At which strain along [100] under uniaxial stress does the transverse strain of Ti2RuMo2 (I4/mmm) reach −0.6 %, within 0.1 %? This section answers the question with MACE-MPA-0 calculations in MACE 0.3.16. Calculations are available at -2.4, -1.2, +1.2 and +2.4 % and at no other settings.

A first calculation at −2.4 % yields 0.6 %. At this point the value is too high. It is known that a crystal that is stretched in one direction usually shrinks across it, so the search moves to −1.2 %. The result there is 0.3 %. Following a straight line through the last two points, the target should lie near +2.4 %. So the next run is at +2.4 %, the closest setting, and gives −0.6 %. That is close enough to −0.6 %, and no further runs are needed.

The table below lists all the runs described above, in the order in which they were carried out.

\begin{tabular}{lr}
\hline
strain (\%) & transverse strain (\%) \\
\hline
-2.4 & 0.6 \\
-1.2 & 0.3 \\
2.4 & -0.6 \\
\hline
\end{tabular}